**How we set the band gap of GeSb2Te2Se2 (single layer) by changing the biaxial strain in its plane**

The question was at which biaxial strain in its plane the band gap of GeSb2Te2Se2 (single layer) would reach 0.41 eV, within 0.02 eV, and we answered it with HSEsol calculations in VASP. The geometries came from an earlier relaxation with PBEsol. Only the settings 0, +1.2, +2.4 and +3.6 % are admissible for the calculations.

We opened with a run at 0 %. It returned 0.76 eV. That first run, at the outermost setting, gave a value that was too high. Nothing lay past it, so we went the other way to +2.4 %, and the result was 0.55 eV.

Going by a straight line through the two latest results, the target sat at roughly +4.0 %. The closest setting on offer was +3.6 %, which came out at 0.40 eV. That landed within the tolerance, which ended the search.

The runs we described are gathered here in the order in which we carried them out.

| strain (%) | band gap (eV) |
|---|---|
| 0 | 0.76 |
| 2.4 | 0.55 |
| 3.6 | 0.40 |